For TiSiC2 (P3m1), the biaxial strain in the (0001) plane required to bring the minimum optical phonon frequency to 75.3 cm⁻¹, within 1.0 cm⁻¹, was established by a series of r2SCAN calculations with the unnamed code. Runs can be performed only at the settings -1, 0, +1 and +2 %, and no intermediate values are accessible.

The search was started at 0 %, where 68.6 cm⁻¹ was found.

A second run at +1 % was made to determine the direction, since the first value was too low. It yielded 75.0 cm⁻¹.

The target of 75.3 cm⁻¹ is thus met within the tolerance, and the search was concluded after two runs.